Finding the strain along [010] under uniaxial stress that gives Ga6Bi5Sb (Cm) a chosen density

The question now is at which strain along [010] under uniaxial stress the density of Ga6Bi5Sb (Cm) reaches 7.190 g/cm³, to within 0.007 g/cm³. I answer it with PBEsol calculations in GPAW 26.7.0. Runs are possible at -4.5, -3, -1.5 and 0 %, and at no other settings.

To start, I take 0 % and get 7.050 g/cm³. So far the result is too low, and I know that stretching a crystal usually lowers its density. That points me to -1.5 %. It gives 7.098 g/cm³.

A linear estimate based on the last two runs points to about -4.4 %. At -4.5 %, the nearest available setting, the result is 7.193 g/cm³. The result lies within the tolerance of the target, so I am done after three runs.